So for TaNbN2 (Imm2), we're looking for the biaxial strain in the (001) plane where the mean nearest-neighbour distance comes out at 2.219 Å, within 0.001 Å. The runs are PBEsol, done in VASP 6.6.1. Runs are possible at 0, +0.8, +1.6 and +2.4 %. That's the full list.

Let's begin at 0 %. We get 2.215 Å. The last value was too low. We know stretching a crystal usually moves its atoms apart. That tells us the side to search. +1.6 % is next, and it gives 2.222 Å. The straight line through the last two results reaches the target near +0.91 %. So next is +0.8 %, the closest we have. That gives 2.219 Å. This one is within the tolerance. So we are finished. It took three runs.